This memo reports a search for the share of Sn replaced by Ge at which SiSn (zinc blende) has a density of 4.28 g/cm³, to within 0.03 g/cm³. All runs use PET-OMat-S in UPET. Runs are available only at 0, 25, 50, 75 and 100 %.

The first run, at 75 %, gives 3.98 g/cm³. Too low. With only one point the direction is unclear, so 50 % was tried next, giving 4.13 g/cm³. Drawing a straight line through the last two results puts the target near 25 %. At 25 %, the nearest setting available, the result is 4.26 g/cm³. That is within tolerance of the target, so the search stops here.